The question is which of 13 crystals of space group I4/mmm that contain hydrogen has a density of 4.5 g/cm³, within 0.3 g/cm³. The density is calculated with PBE in VASP, one candidate at a time.

The table below gives the known mean atomic mass of every candidate.

```
candidate  mean atomic mass (u)
BaH                       69.17
NbH8                      11.22
ZrH                       46.12
RhH2                      34.98
HfH6                      26.36
CsH3                      33.98
CaTl2H2                   90.17
In2TeH2                   71.85
HfH8                      20.73
LaH                       69.96
HCl                       18.23
Sb2P3H                    56.24
Hf3H4                     77.07
```

The choice was guided by earlier results for crystals of space group I4/mmm that contain hydrogen, in which a higher mean atomic mass usually accompanied a higher density. A calculation for Sb2P3H, the first candidate, yields 4.1 g/cm³. The value being too low, the search turns to BaH, which has a higher mean atomic mass (69.17 u). Its calculated value is 4.6 g/cm³. This crystal is therefore the one that was sought, and the search ended there.